# Finding the biaxial strain in the (0001) plane at which Zr6NiTe2 (P-62m) has the desired density

Calculations with SevenNet-0, run in SevenNet 0.13.0, are used to find the biaxial strain in the (0001) plane that gives Zr6NiTe2 (P-62m) a density of 7.27 g/cm³ within 0.01 g/cm³. The runs are restricted to the settings 0, +1.2, +2.4 and +3.6 %. Intermediate values cannot be computed.

At 0 %, the first calculation yields 7.44 g/cm³. It is known that stretching a crystal usually lowers its density. With the current value too high, this points to +2.4 % as the next setting, which gives 7.27 g/cm³. This is within the tolerance, and the search ends here.